Aim: find which of 10 sheets that contain germanium reaches a minimum direct gap of 0.6 eV, give or take 0.1 eV. Method rev-vdW-DF2, program Quantum ESPRESSO, one crystal at a time. For each candidate the mean nearest-neighbour distance is already known from earlier calculations, as follows.

| candidate | form | mean nearest-neighbour distance (Å) |
|---|---|---|
| GeBiSbS4 | single layer | 2.7104 |
| TlGeF3 | 2 layers | 2.0684 |
| AlGe2SbSe5 | single layer | 2.7272 |
| GeP | 2 layers | 2.3639 |
| Ge2IN | 2 layers | 2.1894 |
| Ge2Bi3SbTe8 | 2 layers | 3.0122 |
| Ge2BiSb3Te8 | single layer | 2.9644 |
| ZnGeCl6 | single layer | 2.3472 |
| GeSnSe2S2 | single layer | 2.5365 |
| GeSnSe2 | 4 layers | 2.6416 |

Among sheets that contain germanium, a larger mean nearest-neighbour distance has mostly gone with a smaller minimum direct gap in earlier results, so I let the mean nearest-neighbour distance guide my choice.

I start with Ge2IN: 1.0 eV. Above target, so I go to ZnGeCl6, with a larger mean nearest-neighbour distance of 2.3472 Å, and get 2.4 eV. The result for ZnGeCl6 moved away from the target, against the rule of thumb, so mean nearest-neighbour distance is not all that counts. I carry on. Since the value is too high, I pick Ge2BiSb3Te8, whose mean nearest-neighbour distance is larger at 2.9644 Å. Result: 0.6 eV. This crystal meets the target of 0.6 eV, and the search is over.